To find the strain along [100] under uniaxial stress that brings the mean nearest-neighbour distance of NbW3SeS7 (Pm) to 2.4127 Å (tolerance 0.0006 Å), we ran a series of GFN1-xTB calculations in tblite. Only the settings -2, -1, 0, +1 and +2 % are accessible in the present set of runs.

Starting from 0 %, we obtain 2.4165 Å. At this stage the result was too high. It is known that stretching a crystal usually moves its atoms apart, so -2 % was chosen next, giving 2.4084 Å. Linear estimation from the last two results places the target near -0.9 %, so we ran -1 %, which yields 2.4126 Å. This lies within the tolerance, and the search for 2.4127 Å ended after three runs.